## Search over biaxial strain in the (001) plane for a target band gap in TiSi2O6 (C2)

We looked for the biaxial strain in the (001) plane at which TiSi2O6 (C2) has a band gap of 6.807 eV, to within 0.006 eV, using GLLB-SC in GPAW. The crystal structures had been relaxed with PBE before these calculations. The possible settings were -3, -2, -1 and 0 %, and runs were restricted to these.

At −1 %, the first calculation gave 6.762 eV. Too low. With only one point the direction was unclear, so we ran a second calculation at 0 %, which gave 6.719 eV. From a linear estimate through the last two runs, the target lay at about −2.0 %. We ran the nearest available setting, −2 %, and got 6.804 eV. The value was within the tolerance, so we stopped after three runs.